Using PET-OMAD-S in UPET, we look for the biaxial strain in the (010) plane at which the mean nearest-neighbour distance of In3Ag3SnSb (Pm) equals 2.8032 Å to within 0.0020 Å. Only the settings -2.4, -1.2, 0, +1.2 and +2.4 % can be computed, and the search is restricted to these values.

We start at 0 % and obtain 2.8245 Å. The result so far is too high, and stretching a crystal usually moves its atoms apart. On that basis the search continues with -2.4 %, which returns 2.8029 Å.

The result lies within the tolerance, which completes the search after two runs. If we interpolate between the runs, the setting for exactly 2.8032 Å comes out at about -2.37 %.